### Searching films that contain fluorine for a chosen electron affinity

Among 12 films that contain fluorine, we look for an electron affinity of 2.51 eV, within 0.10 eV. Calculations with HSE06 in VASP 6.6.1 handle one candidate at a time. The atomic positions and cells come from an earlier relaxation with PBEsol. For each candidate, the band gap comes from earlier calculations. They are listed below.

| candidate | crystal structure | film | band gap (eV) |
|---|---|---|---|
| KLuF4(11-20) | R-3m | 7.8 Å | 8.291 |
| Ca6Zn4S5F10(11-20) | – | 10 Å, Zn at the surface | 3.817 |
| Ge3F(111) | – | 10 Å, H-capped, F at the surface | 0.931 |
| CrF2(010) | P2_1/c | 4.6 Å | 2.667 |
| SnF2(001) | P4_12_12 | 6.1 Å | 3.976 |
| Cs2IF(100) | P4/mbm | 4.4 Å | 3.269 |
| SrF2(111) | – | 10 Å, F at the surface | 8.249 |
| Sr3Cl2F4(111) | – | 10 Å, Cl at the surface | 6.918 |
| Sr2Zn2SbAsF2(100) | – | 8 Å, Sb at the surface | 1.125 |
| CsF(110) | rock salt | 8.5 Å | 5.714 |
| Sc3C2F(11-20) | P-3m1 | 5.0 Å | 0.911 |
| CsRbSnF6(11-20) | P3m1 | 6.2 Å | 7.549 |

For films that contain fluorine, the band gap and the electron affinity tend to move in opposite directions. Earlier results show that a larger band gap mostly means a smaller electron affinity. The search follows that hint. The first candidate is Sc3C2F(11-20). Its electron affinity comes out at 2.72 eV. The result is too high. The next pick is Sr2Zn2SbAsF2(100), with a larger band gap of 1.125 eV. It returns 2.46 eV. That result is close enough to the target of 2.51 eV. The search ends with this crystal.